Among 9 crystals of space group Cmmm, one with a longitudinal speed of sound of 8.2 km/s, within 0.1 km/s, is sought. Each candidate gets its own LDA calculation in GPAW. Candidates with their known mean atomic mass:

```
candidate   mean atomic mass (u)
Li5Mg3                      13.5
HfGeO4                      52.5
TiSiO4                      23.3
SrCaRu4P4                   65.6
ZrGeO4                      38.0
SrCaFe4As4                  65.1
GeSnO4                      42.6
ScZrCo4Si4                  48.4
TiTaAl6                     48.8
```

In crystals of space group Cmmm, mean atomic mass is a useful guide, since earlier results mostly pair a higher mean atomic mass with a lower longitudinal speed of sound.

A first calculation for TiSiO4 gives 10.5 km/s. The value lies above the target. A higher mean atomic mass is called for, and ScZrCo4Si4, at 48.4 u, gives 7.4 km/s. A linear estimate from the last two results points to a mean atomic mass near 41.9 u. The closest remaining candidate is GeSnO4, at 42.6 u, which gives 7.6 km/s. That is below the target, so the next candidate should have a lower mean atomic mass: ZrGeO4, whose mean atomic mass is 38.0 u. It gives 8.2 km/s. Close enough to 8.2 km/s, so this crystal is the one looked for.